Finding a crystal with a set minimum direct gap among crystals of space group I4_1md

The task is to find which of 10 crystals of space group I4_1md has a minimum direct gap of 0.8 eV, within 0.1 eV. The minimum direct gap is calculated for one candidate at a time, with r2SCAN in GPAW 26.7.0.

Earlier calculations give the mean nearest-neighbour distance for every candidate. They are listed below.

```
candidate  mean nearest-neighbour distance (Å)
NbRhO4                                    1.96
TiSiO4                                    1.79
TaAlO4                                    1.91
TaN                                       2.22
BaPdTe                                    2.99
NbN                                       2.22
Ga2TeS2                                   2.36
TaRhO4                                    1.97
ScTaO4                                    1.98
SrPdTe                                    2.90
```

The choice of candidates is guided by earlier results. For crystals of space group I4_1md, those with a larger mean nearest-neighbour distance mostly have a smaller minimum direct gap. The first run is for TaRhO4. It gives 1.3 eV. The target is lower than this. A larger mean nearest-neighbour distance is needed. NbN, with 2.22 Å, yields 0.8 eV. The tolerance is met. The search ends after two runs.